## Screening crystals of space group I-4m2 for a given effective hole mass

The question is which of 11 crystals of space group I-4m2 reaches an effective hole mass of 0.92 mₑ, with a tolerance of 0.06 mₑ. PBEsol calculations in VASP test one candidate at a time.

Earlier calculations give the band gap of each candidate, as listed below.

| candidate | band gap (eV) |
|---|---|
| KMnAgS2 | 0.656 |
| AlIn2As2P | 0.596 |
| Mg3Hg2S5 | 0.989 |
| ScGa2N3 | 1.859 |
| BeCd2Se3 | 1.024 |
| TaNbB2O8 | 3.015 |
| YAl2In2N5 | 0.903 |
| HfTiSiSnO8 | 2.646 |
| MgScTe2I | 0.816 |
| Cd5S4O | 0.649 |
| Al2GaSb3 | 0.681 |

Within crystals of space group I-4m2, band gap and effective hole mass mostly rise together in earlier results, with a larger band gap giving a larger effective hole mass. This guides which candidate comes next.

The first calculation, for YAl2In2N5, gives 0.75 mₑ.

Since the value is too low, BeCd2Se3 follows, with its larger band gap of 1.024 eV. The result is 0.23 mₑ.

Against expectation, the value for BeCd2Se3 moves off target. Other factors besides band gap play a part, and the search goes on. Since the value is too low, ScGa2N3 follows, with its larger band gap of 1.859 eV. The result is 0.97 mₑ.

This crystal meets the target within the tolerance, which ends the search.